# Finding the biaxial strain in the (111) plane that gives MgO (rock salt) the wanted strain normal to the plane

The task is to find out at which biaxial strain in the (111) plane the strain normal to the plane of MgO (rock salt) equals 0.19 %, within 0.05 %, using calculations with PBE in SIESTA. For this question, the runs are limited to -1.6, -0.8, +0.8 and +1.6 %. Other settings cannot be computed here.

At +1.6 %, the first calculation gives −0.46 %. So far the value is too low. Here some physics helps: a crystal that is stretched in a plane usually gets thinner across it. Following that, we try −0.8 % and get 0.22 %. This falls within the tolerance, so the search is finished. Between the runs, the value should pass 0.19 % at about −0.694 %, if we interpolate.